## Lattice parameter b of CdHg3Te3S (Pmm2) as a function of share of Hg replaced by Mg

The aim is to set the share of Hg replaced by Mg so that CdHg3Te3S (Pmm2) reaches a lattice parameter b of 9.1110 Å, to within 0.0040 Å. Calculations with PBE in GPAW are used for this. Bear in mind that the runs are limited to 0, 33.3, 66.7 and 100 %.

The first run is at 66.7 %. It gives 9.0984 Å.

This falls short of the target. One result alone does not show the direction, so the next run is at 0 %. It returns 9.1851 Å.

Somewhere between 0 % and 66.7 % the target is reached. The next run, at 33.3 %, gives 9.1086 Å.

That is close enough to 9.1110 Å. The search stops after three runs.